**Screening crystals that contain oxygen for a target density**

This search aims to find which of 15 crystals that contain oxygen reaches a density of 6.6 g/cm³, to within 0.1 g/cm³. The calculations use MACE-MPA-0+D3(BJ) in MACE 0.3.16, one crystal after another.

The following table gives the known mean atomic mass for every candidate.

| candidate | structure | mean atomic mass (u) |
|---|---|---|
| NaNbO3 | cubic perovskite | 32.78 |
| Mg2Zn3HgO6 | C2 | 45.11 |
| ScTi2AgO6 | I-42m | 34.46 |
| MgSiO3 | R-3c | 20.08 |
| KLaC2O6 | Cm | 29.80 |
| MgAl3GaCdO8 | R3m | 29.67 |
| BaSrHf2O6 | Cmcm | 67.79 |
| Sr3ZrTi2O9 | P-3m1 | 39.59 |
| GdScO3 | P3m1 | 50.04 |
| YAl3O6 | R-3 | 26.58 |
| GaInO3 | P6_3/mmc | 46.51 |
| CdSnO2 | P4mm | 65.78 |
| CsCdN3O6 | R3 | 34.85 |
| Mg2SiGeO6 | C2/m | 24.53 |
| Cd3Se3O10 | P2_1 | 45.88 |

Earlier results for crystals that contain oxygen offer a useful guide: among them, a higher mean atomic mass mostly goes with a higher density. That pattern shapes the choice of which candidate to try.

To start with, CdSnO2 is calculated and gives 6.8 g/cm³. That is too high, so the next candidate should have a lower mean atomic mass: GdScO3, with 50.04 u. It gives 6.6 g/cm³. This is within the tolerance of the target value, so this crystal is the answer.